At what biaxial strain in the (0001) plane does Mg7Te6Se (R-3m) have a mean nearest-neighbour distance of 2.93 Å, within 0.01 Å? Calculations with PBE in VASP 6.6.1 answer this. Calculations are available only at the following settings: -1.2, 0, +1.2 and +2.4 %.

Starting at +1.2 % yields 2.96 Å. At this point the value is too high. From physics, stretching a crystal usually moves its atoms apart, so -1.2 % comes next, with a result of 2.93 Å. At -1.2 %, with 2.93 Å, the target of 2.93 Å is met. The search took two runs.